Question: which of 13 crystals of space group Cmmm has a Fermi velocity of 11.0 ×10⁵ m/s, within 0.3 ×10⁵ m/s? We calculate the Fermi velocity one candidate at a time, using PBEsol in VASP.

We already have volumes per atom for all candidates from earlier calculations. They are listed below.

| candidate | volume per atom (Å³) |
|---|---|
| CoRu | 12.35 |
| AgIr3 | 14.57 |
| Ni3Pt | 11.74 |
| Co2NiRh | 11.34 |
| VAl | 13.85 |
| AuPd3 | 15.14 |
| In3Pb | 26.81 |
| PdPt3 | 14.86 |
| MoSi | 14.09 |
| NbRu | 15.41 |
| Fe3Co | 10.94 |
| HfTiSi2 | 15.59 |
| Sn | 27.88 |

Among crystals of space group Cmmm, a larger volume per atom mostly goes with a higher Fermi velocity. This comes from earlier results. It helps us pick the next candidate.

For MoSi, the first candidate, we get 6.7 ×10⁵ m/s. Below target. The next choice is HfTiSi2, with a larger volume per atom of 15.59 Å³. Its result is 4.1 ×10⁵ m/s. HfTiSi2 went the wrong way. The volume per atom alone does not decide the outcome. Since the value is too low, we look for a larger volume per atom. In3Pb has 26.81 Å³. It gives 11.1 ×10⁵ m/s. The result is close enough to the target. So this crystal is the one we wanted.